Thickness of a film with (001) faces as a control parameter for the mean nearest-neighbour distance of SnS2 (Fd-3m)

For SnS2 (Fd-3m), the thickness of a film with (001) faces is varied until the mean nearest-neighbour distance comes within 0.003 Å of 2.536 Å, with each setting calculated in GPAW at the PBE level. Calculations can be performed only at 5.3, 7.9, 10.6 and 13.2 Å.

A first calculation at 5.3 Å yields 2.494 Å. With the first run made at a limit of the range and its value too low, settings on only one side are left for consideration. 10.6 Å is selected next. The result is 2.546 Å. Between 5.3 Å and 10.6 Å, where the target is known to lie, a run at 7.9 Å is made and gives 2.537 Å. This result is accepted as within the tolerance, and the search is concluded.